Searching crystals that contain silver for a target density

Which of 13 crystals that contain silver has a density of 10.28 g/cm³, within 0.40 g/cm³? We calculated the density with PET-OMat-S in UPET 0.3.1, one candidate at a time. The known mean atomic mass of every candidate is listed below.

```
candidate                  mean atomic mass (u)
AgW3 (Immm)                                 165
TaAgO3 (cubic perovskite)                    67
AlGaAg2S4 (I-4)                              55
CuAgPdSn (R3m)                               99
Ag2PtIr (Pmm2)                              151
AgPdSn (I4/mmm)                             111
Ag3AuPb3Sb (Pmm2)                           158
Ni3Ag4Rh (R3m)                               89
Ag12Sn3Sb (Pmm2)                            111
Cs2Ag2IBr5 (Fmm2)                           101
Al2CuAg (Imm2)                               56
HfTiAg (I4mm)                               111
AgAu (P3m1)                                 152
```

The choice of candidates followed a trend from earlier results for crystals that contain silver. In these, the mean atomic mass and the density mostly rise together.

The first candidate is Al2CuAg. Its density is 6.15 g/cm³.

The result falls short of the target. CuAgPdSn, with its higher mean atomic mass of 99 u, gives 9.81 g/cm³.

A linear estimate places the target near a mean atomic mass of 105 u. The closest remaining candidate is Cs2Ag2IBr5, with 101 u, which gives 4.57 g/cm³.

For Cs2Ag2IBr5, the value went the wrong way. The mean atomic mass alone does not decide the result. To raise the result, we chose Ag3AuPb3Sb, whose mean atomic mass is higher (158 u). This gives 10.42 g/cm³.

This crystal meets the target of 10.28 g/cm³, and the search ends.